Which of 8 films that contain indium has a minimum direct gap of 1.93 eV, to within 0.05 eV? Candidates are calculated one after another with r2SCAN in VASP. The table below shows the mean nearest-neighbour distance of each candidate, as obtained in earlier calculations.

| candidate | crystal structure | film | mean nearest-neighbour distance (Å) |
|---|---|---|---|
| In5Sb3As2(11-20) | R3m | 6.7 Å | 2.7336 |
| Al2InSb3(11-20) | P3m1 | 4.4 Å | 2.6536 |
| LiInSi2O6(001) | C2/c | 7.6 Å | 1.6853 |
| AlGa2InP4(010) | Cm | 5.9 Å | 2.3515 |
| In2O3(0001) | R-3c | 12.1 Å | 2.0903 |
| InAs(110) | zinc blende | 10.8 Å | 2.6303 |
| Al2In3As3P2(11-20) | R3m | 4.1 Å | 2.4198 |
| InSb(110) | zinc blende | 9.2 Å | 2.8257 |

In earlier results for films that contain indium, those with a larger mean nearest-neighbour distance have, for the most part, a smaller minimum direct gap. The selection of candidates takes this into account.

AlGa2InP4(010) is taken as the starting candidate, and its minimum direct gap is found to be 1.47 eV. Too low. The search turns to In2O3(0001), whose mean nearest-neighbour distance of 2.0903 Å is smaller, and finds 1.80 eV. With the value too low, LiInSi2O6(001) is chosen next for its smaller mean nearest-neighbour distance of 1.6853 Å. The calculation returns 2.15 eV. After three runs, the search is closed without a result. The rule used to select candidates, taken together with the values already computed, places the required mean nearest-neighbour distance between 1.6853 Å and 2.0903 Å. No untried candidate lies in this range. Of the crystals examined, In2O3(0001) came nearest, with 1.80 eV.